The task is to find the strain along [11-20] under uniaxial stress at which the volume per atom of Al2CS (R3m) reaches 15.14 Å³, within 0.01 Å³. Calculations with LDA in GPAW 26.7.0 answer this. Calculations are available only at -1, 0, +1 and +2 %.

The first run is at 0 %. It gives 14.99 Å³. A result that is too low calls for a change of setting. The change is chosen because stretching a crystal usually gives it more volume. +1 % is taken next. It yields 15.07 Å³.

A linear estimate from the last two runs puts the target near +1.9 %. The closest setting that can be used is +2 %. The run there gives 15.15 Å³. This value is close enough to the target. The search is complete.